This search goes through 9 crystals with the rock-salt structure to find a maximum atomic spin moment of 1.36 μB within 0.20 μB. The calculations use PBE in VASP 6.6.1, one candidate at a time. The mean nearest-neighbour distance of each candidate is known from earlier calculations. The values are listed below.

```
candidate  mean nearest-neighbour distance (Å)
NdO                                     2.5173
PrP                                     2.9288
HoTe                                    3.1333
EuSe                                    3.0482
CrC                                     2.0320
HoSe                                    2.9207
TbAs                                    2.9328
HoS                                     2.7887
TiTe                                    2.8526
```

The choice of candidates is guided by earlier results for crystals with the rock-salt structure. In these, the maximum atomic spin moment is mostly larger when the mean nearest-neighbour distance is larger. The first candidate is HoS, with a maximum atomic spin moment of 3.42 μB. The result is above the target. A smaller mean nearest-neighbour distance is chosen next: NdO, with 2.5173 Å, which gives 3.21 μB. The value lies above the target. The next choice is CrC, with a smaller mean nearest-neighbour distance of 2.0320 Å. It gives 1.50 μB. The crystal therefore meets the target. No further candidates were examined.